The biaxial strain in the (0001) plane at which the maximum zone-centre phonon frequency without LO shift of WS2 (P6_3/mmc) reaches 441.7 cm⁻¹ within 1.0 cm⁻¹ is sought. It is determined by PBE+D3(BJ) calculations with VASP. The settings available for runs are limited to -1.5, 0, +1.5 and +3 %.

Starting at -1.5 %, the result is 444.6 cm⁻¹. With the end of the range already tried and found too high, the remaining settings all lay on one side. Of these, +1.5 % was chosen next. It gave 431.2 cm⁻¹. Between -1.5 % and +1.5 % the target is crossed. At 0 %, which lies in between, 438.2 cm⁻¹ is obtained. The search ends without a match. The results for -1.5 % and 0 %, which are adjacent settings, bracket 441.7 cm⁻¹, yet both fall outside the tolerance. -1.5 % comes closest, at 444.6 cm⁻¹. Linear interpolation places the target at roughly -0.8 %.